For NaF (rock salt), we search for the share of F replaced by Br that brings the Young's modulus to 73.1 GPa. A result within 2.0 GPa counts as a match. The method is PBE, and the program is VASP. The runs are limited to 0, 25, 50, 75 and 100 %.

We begin with a run at 100 %. It gives 28.3 GPa.

The search started at one end of the range, and the result was too low. That leaves only the settings on one side. I chose 75 % for the next run. The result was 32.0 GPa.

We moved in the right direction but did not reach the target. So we continue to 50 %. The result is 37.3 GPa.

The last step helped, but it was too small. The next run is at 25 %, further on. It gives 47.8 GPa.

The last step went the right way, but not far enough. So we go further, to 0 %. This gives 74.3 GPa.

That is close enough to the target of 73.1 GPa. The search stops here.

By interpolation between the runs, the exact target of 73.1 GPa lies at about 1.1 %.